At which pressure the density of LiZnAs (half-Heusler) comes to 5.63 g/cm³, within 0.05 g/cm³, is settled here by calculations with PBEsol+U in VASP 6.6.1. Only the settings 0, 4, 8, 12 and 16 GPa were available for the runs.

With 0 GPa as the first setting, the result is 4.86 g/cm³. It is known that pressure raises the density. With the present value too low, the next run therefore uses 8 GPa, which yields 5.40 g/cm³. A straight line through the last two runs reaches the target at about 11.4 GPa. The nearest available setting is 12 GPa, and it gives 5.62 g/cm³. Here the tolerance is met, and the search stops after three runs in total.

In the table below, the runs described above appear in the order in which they were carried out.

| pressure (GPa) | density (g/cm³) |
|---|---|
| 0 | 4.86 |
| 8 | 5.40 |
| 12 | 5.62 |